This workflow searches 11 films that contain germanium for a band gap of 2.0 eV, accepting results within 0.2 eV. Each candidate is calculated in turn with HSE06 in the unnamed plane-wave code. For reference, the table below lists the mean nearest-neighbour distance of every candidate, taken from earlier calculations.

```
candidate        crystal structure    film  mean nearest-neighbour distance (Å)
Zn2GeSnAs4(100)                I-4  11.5 Å                                 2.45
Cu2GeSe2S(100)              Cmc2_1  11.5 Å                                 2.29
CuGe2As3(010)                   Cc  17.8 Å                                 2.37
ZrGe2O6(11-20)               P-31m   9.8 Å                                 1.86
MgGeO3(10-11)                  R-3  12.3 Å                                 1.86
Ga2GeTe(110)                 I-42d  16.8 Å                                 2.52
ZnGeO3(10-11)                  R-3  12.4 Å                                 1.84
CdGeN2(010)                 Pna2_1   3.4 Å                                 1.85
SrCoGe2O6(001)                C2/c   7.9 Å                                 1.83
IrGeP(110)                  Pmn2_1  10.1 Å                                 2.32
Ca2Ge3O8(110)                 C2/m  10.3 Å                                 1.87
```

Earlier results for films that contain germanium show that those with a larger mean nearest-neighbour distance mostly have a smaller band gap, and this guides the choice of the next candidate. First, Zn2GeSnAs4(100) is calculated, giving 0.9 eV. Since the value is too low, Cu2GeSe2S(100) is tried next because of its smaller mean nearest-neighbour distance of 2.29 Å. Its result is 1.5 eV. As the value falls short of the target, a crystal with a smaller mean nearest-neighbour distance is chosen next. This is Ca2Ge3O8(110), at 1.87 Å, and the result is 4.8 eV. After three runs, the workflow stops without finding a suitable crystal. The rule that guided the search, taken together with the values obtained, places the required mean nearest-neighbour distance between 1.87 Å and 2.29 Å. No untried candidate lies within that interval. The nearest value came from Cu2GeSe2S(100), with 1.5 eV.